Finding the pressure that gives SnGeSiC (Pmm2) a chosen lattice parameter c

Which pressure gives SnGeSiC (Pmm2) a lattice parameter c of 5.578 Å? The tolerance is 0.010 Å. Runs with PET-MAD-S 1.6 in UPET settle this. Only the settings 0, 4, 8, 12 and 16 GPa are available for runs.

Starting at 0 GPa gives a value of 5.708 Å. The result up to now is too high. The relevant fact is that pressure usually shortens the lattice parameters. This points toward 4 GPa. At 4 GPa the value is 5.573 Å.

The result matches the target of 5.578 Å within the tolerance. The search stops after two runs. By interpolation, the value of 5.578 Å lies at about 3.85 GPa.